### The formation energy of crystals of space group P2/m and a search for a chosen value

In this part I wanted to find out which of 11 crystals of space group P2/m has a formation energy of -0.5282 eV/atom, within 0.0500 eV/atom. I calculated the formation energy for one candidate at a time with optB88-vdW in CP2K 2026.2. The candidates and their known mean atomic mass are given in the following table.

\begin{tabular}{lr}
\hline
candidate & mean atomic mass (u) \\
\hline
CaYScTe2Se2 & 83.9 \\
TaPtS4 & 84.0 \\
TaV2ReS8 & 60.5 \\
TaPtSe4 & 115.3 \\
CaLuScTe2Se2 & 96.2 \\
ZrHfTi6N8 & 41.8 \\
ZrHfS4 & 66.3 \\
TaPtTe4 & 147.7 \\
ZrWS4 & 67.2 \\
ZnHgPb6Se8 & 133.8 \\
ZrHfTi2S8 & 51.8 \\
\hline
\end{tabular}

My choice was guided by a trend in earlier results for crystals of space group P2/m: those with a higher mean atomic mass mostly also have a higher formation energy.

The search started with ZrHfTi2S8, whose formation energy turned out to be -1.6880 eV/atom. The value was too low. I therefore picked TaPtSe4, with a higher mean atomic mass of 115.3 u, and got -0.4957 eV/atom. So this is the crystal I was searching for, and I stopped at this point.